### Search over strain along [100] under uniaxial stress for a target volume per atom in In3Sb2As (Imm2)

We look for the strain along [100] under uniaxial stress that gives In3Sb2As (Imm2) a volume per atom of 33.801 Å³, to within 0.020 Å³, using MACE-MPA-0 in MACE 0.3.16. The setup allows runs at -1.5, -0.75, 0, +0.75 and +1.5 % and at no other settings.

Starting point 0 %. Result: 33.938 Å³. The current value is too high. Because stretching a crystal usually gives it more volume, the search continues with -0.75 % and gets 33.842 Å³. Right direction, too short a step. The next run at -1.5 % gives 33.743 Å³. The search ends here without a setting that fits. Results for -1.5 % and -0.75 % lie on either side of 33.801 Å³, and neither is close enough. Of the two, -0.75 % is closest, giving 33.842 Å³. Interpolating linearly between them gives about -1.06 %.